Al4SbP3 (R3m): finding the strain along [0001] under uniaxial stress that gives the wanted volume per atom

Our target is a volume per atom of 23.02 Å³ for Al4SbP3 (R3m), within 0.03 Å³. We vary the strain along [0001] under uniaxial stress and calculate each setting with PBE in VASP. At present the workflow accepts just the settings -2, -1, 0, +1 and +2 %.

At 0 %, the first calculation yields 22.96 Å³.

The result so far is too low. Since stretching a crystal usually gives it more volume, the search moves to +1 %, which gives 23.10 Å³.

The target of 23.02 Å³ lies between the results for 0 % and +1 %, two neighbouring settings, but neither result falls within the tolerance. The closest is 0 %, with 22.96 Å³. A straight line between the two results reaches the target at about +0.4 %.